**Density of states near the Fermi level among crystals that contain oxygen**

We seek, among 9 crystals that contain oxygen, a crystal whose density of states near the Fermi level is 0.178 states/eV per atom to within 0.010 states/eV per atom. Each candidate is calculated in turn using revTPSS in VASP. The crystal structures were relaxed beforehand with rev-vdW-DF2.

The table lists the known mean atomic mass of every candidate.

| candidate | structure | mean atomic mass (u) |
|---|---|---|
| Ni2SI2O | Pmm2 | 70 |
| Ni2SBr2O | Pmm2 | 54 |
| Ni2SCl2O | Pmm2 | 39 |
| TiAlSb2O6 | Pmm2 | 41 |
| MoSeO6 | Amm2 | 34 |
| HfCu2SnO4 | Cm | 61 |
| ZnWPb2O5 | P3m1 | 83 |
| CrMoO6 | Amm2 | 30 |
| MgCu3O4 | P4mm | 35 |

The choice is guided by a trend seen in earlier results for crystals that contain oxygen: a higher mean atomic mass mostly comes with a higher density of states near the Fermi level.

For ZnWPb2O5, the first candidate, the calculation gives 0.480 states/eV per atom.

The value exceeds the target, so the choice moves to a lower mean atomic mass. Ni2SCl2O (39 u) gives 0.411 states/eV per atom.

This result is too high. A crystal with a lower mean atomic mass is tried next. That is CrMoO6, with a mean atomic mass of 30 u. It gives 0.131 states/eV per atom.

A linear estimate based on the last two runs points to a mean atomic mass of about 32 u. MoSeO6, at 34 u, is the nearest remaining choice and gives 0.240 states/eV per atom.

Result: no crystal found. The target was 0.178 states/eV per atom, and by the guiding rule the mean atomic mass of a suitable crystal should lie between 30 u and 34 u. None of the candidates not yet tried has mean atomic mass in this interval. The nearest value obtained was 0.131 states/eV per atom, for CrMoO6.